We search 10 films that contain carbon for a surface energy of 3.84 J/m², within 0.10 J/m², with one r2SCAN calculation in the unnamed plane-wave code per candidate. Values of mean nearest-neighbour distance for all candidates, taken from earlier calculations, are as follows.

```
candidate       crystal structure   film  mean nearest-neighbour distance (Å)
HfC(110)                rock salt  9.9 Å                                2.209
Al2CS(11-20)                  R3m  6.9 Å                                1.987
NbWCN(11-20)                 P3m1  7.3 Å                                2.109
SiC2(11-20)                  P3m1  5.9 Å                                1.614
CaC2(001)                  I4/mmm  9.5 Å                                1.685
Ti4CO(110)                 I4_1md  4.9 Å                                2.027
YCN(010)                     C2/m  7.4 Å                                1.651
SiSn2C(11-20)                 R3m  3.8 Å                                2.054
SnGeSiC(11-20)                R3m  7.5 Å                                2.044
TaNbC(11-20)                 P3m1  4.7 Å                                2.097
```

For films that contain carbon, earlier results indicate that the surface energy is mostly higher where the mean nearest-neighbour distance is larger. This guides the choice.

Ti4CO(110) comes first and gives 2.71 J/m².

A larger mean nearest-neighbour distance should raise the result, so HfC(110) (2.209 Å) is calculated next, giving 3.83 J/m².

It is thus the crystal sought, identified after two runs.